I am searching 13 crystals that contain tellurium for a mean nearest-neighbour distance of 3.143 Å, within 0.020 Å, calculating one candidate at a time with MS-B86bl in VASP.

Known beforehand for all candidates: the mean atomic mass, as follows.

```
candidate      structure  mean atomic mass (u)
TeO3                R-3c                    44
CdTe           rock salt                   120
Bi2Te3              R-3m                   160
GaTe           rock salt                    99
MgTe           rock salt                    76
SnPbTeSe              Pc                   133
ZnTe         zinc blende                    96
GeBi2Te2Se2         R-3m                   129
LiAlTe2            I-42d                    72
Pr2TeO2            P-3m1                    88
SnPbTeSe              Pm                   133
Sn3Te2Se          I4/mmm                   115
Hg3Te2Se            Imm2                   156
```

I go by a trend among crystals that contain tellurium: a higher mean atomic mass usually comes with a larger mean nearest-neighbour distance.

Candidate 1 is CdTe. Result: 3.037 Å. Below target. Next candidate: SnPbTeSe (Pc), mean atomic mass 133 u, which is higher. It gives 2.935 Å. With SnPbTeSe (Pc) the result got further from the target, so the mean atomic mass alone does not decide it. To bring the value up I chose Hg3Te2Se, whose mean atomic mass of 156 u is higher. Its result is 2.748 Å. I expected Hg3Te2Se to come closer, but it moved away. The mean atomic mass does not tell the whole story. To bring the value up I chose Bi2Te3, whose mean atomic mass of 160 u is higher. Its result is 3.150 Å. This is within tolerance, so the search ends here after four runs.